Mean nearest-neighbour distance of BaSrTi2O6 (P4/mmm) as a function of strain along [001] under uniaxial stress, and where it meets the target

At what strain along [001] under uniaxial stress does the mean nearest-neighbour distance of BaSrTi2O6 (P4/mmm) come to 2.1142 Å, within 0.0006 Å? The runs below, done with r2SCAN+D3(BJ) in the unnamed plane-wave code, answer this. I should say that runs are possible at -1, -0.5, 0, +0.5 and +1 % and at nothing in between.

The first run was at 0 %, with a result of 2.1200 Å. The value so far is too high. Since stretching a crystal usually moves its atoms apart, the next setting belongs on the side that corrects this, so I tried −0.5 %, which gives 2.1172 Å. Drawing a straight line through the last two results puts the target at roughly −1.04 %. The closest setting I could use was −1 %, and it gave 2.1143 Å. That meets the target within the tolerance, so there was no need to go further. In all, the search used three runs.